Target: an electron affinity of 4.174 eV for AgCl (rock salt), within 0.004 eV. To get there, the thickness of a film with (001) faces is changed and each run is calculated in GPAW with HSE06@PBE. Geometries come from an earlier relaxation with PBE. The available settings are 8.4, 11.2, 14 and 16.9 Å, and no others can be run.

At 16.9 Å the result is 4.206 eV. Too high on the first run, which already used an extreme setting. The remaining choices all lie on one side. Trying 14 Å: 4.181 eV. The last step went the right way but not far enough. Further on, at 8.4 Å, the value is 4.095 eV. The target lies between the results at 8.4 Å and 14 Å, so 11.2 Å is next. It gives 4.172 eV. That is within the tolerance of the target, so the search stops here.